Among 12 crystals of space group I4/mmm, the search looks for a maximum atomic spin moment of 4.8 μB, within 0.2 μB. Each candidate is calculated in turn with PBE+U in VASP. Known volume per atom of the candidates, from earlier calculations, is listed below.

| candidate | volume per atom (Å³) |
|---|---|
| RbNa2Fe2F7 | 14.79 |
| Mn2Tl3F7 | 17.49 |
| Gd6Al23B | 18.97 |
| Sr4V3TlO12 | 12.94 |
| Cs2FeF4 | 20.40 |
| BaSr2Cr2O7 | 13.12 |
| CsK2Mn2F7 | 17.25 |
| Li2EuTa2O7 | 12.19 |
| BaY2Ni2O7 | 12.29 |
| Sr2NbMnO6 | 13.04 |
| GdIn7Ni2 | 22.18 |
| V2PbF8 | 13.68 |

The choice is guided by earlier results for crystals of space group I4/mmm: where the volume per atom is larger, the maximum atomic spin moment is mostly larger as well. The first candidate is Sr2NbMnO6. Its maximum atomic spin moment comes out at 3.8 μB. The result falls short, so the search moves to a larger volume per atom: RbNa2Fe2F7 (14.79 Å³) yields 3.8 μB. Too low. Next comes CsK2Mn2F7, with a larger volume per atom of 17.25 Å³, giving 4.7 μB. This is the crystal that was sought, and the search ends.